It was to be determined at which biaxial strain in its plane the minimum direct gap of ZrSn2S6 (single layer) comes to 1.282 eV within 0.005 eV. Calculations were performed with GPAW at the PBEsol level. The geometries used were obtained from a preceding relaxation with PBE. For this search, computations are limited to the settings -1, -0.5, 0, +0.5 and +1 %.

The starting point was 0 %, for which 1.259 eV was found. The first value lies below the target. To establish which way to proceed, a second run was carried out at -1 %. The result was 1.302 eV. A linear estimate from the two most recent runs gives about -0.53 %. Since -0.5 % is the nearest available setting, it was used. The result was 1.283 eV. The tolerance is met, and the search is concluded with three runs in total.